## Search over biaxial strain in its plane for a target mean nearest-neighbour distance in ZrTiTe4 (single layer)

Calculations with r2SCAN+D3(BJ)-ATM in the unnamed code are used to find the biaxial strain in its plane at which the mean nearest-neighbour distance of ZrTiTe4 (single layer) equals 2.8095 Å to within 0.0010 Å. Runs can only be made at the following settings: -1.2, 0, +1.2 and +2.4 %.

A first run at −1.2 % gives a value of 2.8013 Å. Status: the value is too low. It is known that stretching a crystal usually moves its atoms apart. Setting 0 % lies on the side this indicates, and its result is 2.8101 Å.

That meets the target of 2.8095 Å within the set tolerance, so no further runs are needed. An interpolation between the runs places exactly 2.8095 Å at about −0.08 %.